Our task is to find a crystal. It should have a band gap of 1.76 eV, within 0.20 eV. The candidates are 16 crystals of space group R-3m, and we calculate them one by one with SCAN in GPAW. The structures used here were not relaxed with the same method. They were relaxed beforehand with PBEsol.

The table below lists the mean atomic mass of every candidate. These values are already known.

| candidate | mean atomic mass (u) |
|---|---|
| LiCoO2 | 24.5 |
| Sr2HN | 47.6 |
| NiPt | 126.9 |
| TaMo4 | 113.0 |
| SiSn | 73.4 |
| FePd | 81.1 |
| ZrSiO4 | 30.6 |
| Al4CoNi3 | 42.9 |
| Sb | 121.8 |
| LiCuO2 | 25.6 |
| ZrC | 51.6 |
| Ca2PI | 59.5 |
| ZrHfO4 | 55.6 |
| Pb2SeS | 131.4 |
| ZrTiO4 | 33.8 |
| LiGaO2 | 27.2 |

The mean atomic mass is a good guide here. For crystals of space group R-3m, earlier results show that a higher mean atomic mass mostly means a smaller band gap. We choose candidates with this in mind. The first candidate is TaMo4. Its band gap comes out as 0.00 eV. This result is too low. So we pick a crystal with a lower mean atomic mass. We choose Ca2PI, whose mean atomic mass is 59.5 u. It gives 1.90 eV. This is the crystal we were looking for. The search stops here.